# The pressure required for a prescribed volume per atom in InB5N6 (P-62m)

The aim is to find the pressure at which the volume per atom of InB5N6 (P-62m) equals 10.261 Å³ to within 0.060 Å³. I use PET-OMAD-S+D3(BJ) calculations carried out with UPET. Calculations were feasible at 0, 2, 4 and 6 GPa and at no other setting.

At 2 GPa, the first calculation yields 9.619 Å³.

At this point my result was too low. It is known that pressure lowers the volume per atom, so the next setting I chose was 0 GPa, and it yielded 10.226 Å³.

The result agrees with 10.261 Å³ within the tolerance, which concluded the search. In total I made two runs.